## Screening of crystals that contain sulfur for a target Sommerfeld coefficient

Which of 12 crystals that contain sulfur has a Sommerfeld coefficient of 1.652 mJ/(K²·mol of atoms), within 0.070 mJ/(K²·mol of atoms)? Candidates are calculated one after another with PBEsol+DMFT, run in w2dynamics. Relaxation of the structures was done earlier, with r2SCAN, a different method. The calculations assume a paramagnet at 600 K.

Earlier calculations give the following values of quasiparticle mass enhancement for the candidates.

```
candidate            structure  mass enhancement
TiZnCu2Se2S2              Ama2              1.32
BaPdS2O                   Cmcm              1.10
Ba6Ni5S15                  R32              1.20
TiPbS3        cubic perovskite              1.05
VGe3S8                    Immm              1.70
TiVS4                   I4_1md              1.40
SrPdS2O                   Cmcm              1.14
Cu3SbS4                     P1              1.00
ZnCuS2                    P3m1              1.00
CaPdS2O                   Cmcm              1.17
HfTiS2                    Imm2              1.14
VS                     WC type              1.35
```

The choice was guided by earlier results for crystals that contain sulfur: where the quasiparticle mass enhancement is larger, the Sommerfeld coefficient is mostly larger as well. The first candidate is TiPbS3, with a Sommerfeld coefficient of 0.389 mJ/(K²·mol of atoms). The result is too low, so a crystal with a larger quasiparticle mass enhancement is taken next: TiVS4, with 1.40. It gives 2.047 mJ/(K²·mol of atoms). From a straight line through the two latest results, a quasiparticle mass enhancement of about 1.32 is expected to meet the target. TiZnCu2Se2S2, with 1.32, is nearest among the remaining ones. Result: 2.004 mJ/(K²·mol of atoms). The value lies above the target. A smaller quasiparticle mass enhancement is therefore sought, and Ba6Ni5S15, at 1.20, gives 1.838 mJ/(K²·mol of atoms). A straight line through the last two results puts the target at a quasiparticle mass enhancement of about 1.07. Of those left, BaPdS2O comes nearest (1.10) and gives 1.488 mJ/(K²·mol of atoms). Since the last value falls short of the target, a candidate with a larger quasiparticle mass enhancement is chosen. SrPdS2O (1.14) gives 1.688 mJ/(K²·mol of atoms). With 1.688 mJ/(K²·mol of atoms), SrPdS2O meets the target. This took six runs.